Search among crystals that contain fluorine for a target band gap

We search 14 crystals that contain fluorine for a band gap of 4.790 eV within 0.300 eV. The band gap of each candidate is calculated separately with PBEsol in VASP 6.6.1.

We list the formation energy of the candidates in the table below. The values are taken from earlier calculations.

```
candidate     structure  formation energy (eV/atom)
AgBiF4             Cmmm                     −1.8268
ZrHfGa2P4F2        Imm2                     −0.9875
CsRb2KZr2F12       P3m1                     −3.4202
TiCdH3F3           Pmmm                     −1.4222
Mg3CdF8            P2/m                     −3.1834
Mg2MoAs2F         P-6m2                     −0.8928
Eu3In2O5F2       I4/mmm                     −2.4991
SrEuNF              R3m                     −2.0198
CsTiTlF6           P3m1                     −3.0207
LiMnF3            P2_13                     −2.5211
Li2YTe2F           Cmmm                     −1.6600
Sr3CaHF7           Amm2                     −3.5297
Mg2MoP2F          P-6m2                     −1.0360
MgF2               Pa-3                     −3.5157
```

We rely on a trend found in earlier results for crystals that contain fluorine. A higher formation energy there mostly comes with a smaller band gap. This trend informs which candidate to try.

1. For SrEuNF, the first candidate, the band gap is 0.000 eV.
2. The result is below the target. A lower formation energy is chosen next: Sr3CaHF7, with −3.5297 eV/atom, which gives 4.832 eV.

This crystal meets the target within the tolerance. The search is complete.